This section seeks the share of In replaced by Ga that brings the lattice parameter c of AlIn3O6 (R3) to 13.888 Å, within 0.003 Å. The calculations are done with LDA in Quantum ESPRESSO. Only the settings 0, 33.3, 66.7 and 100 % were available for the runs.

Starting at 100 %, the calculation gives 13.215 Å. Because the opening run already used the outermost setting and came out too low, the search could move in one direction only. The next run used 66.7 %, with the result 13.487 Å. Moving on in the same direction, the next run is at 33.3 % and gives 13.880 Å. Still short of the target after a step in the right direction, the search goes on to 0 %. The result is 13.887 Å. Since this result is close enough to the target of 13.888 Å, the search ends.

For reference, every run discussed in this section is collected in the following table in chronological order.

| share replaced (%) | c (Å) |
|---|---|
| 100 | 13.215 |
| 66.7 | 13.487 |
| 33.3 | 13.880 |
| 0 | 13.887 |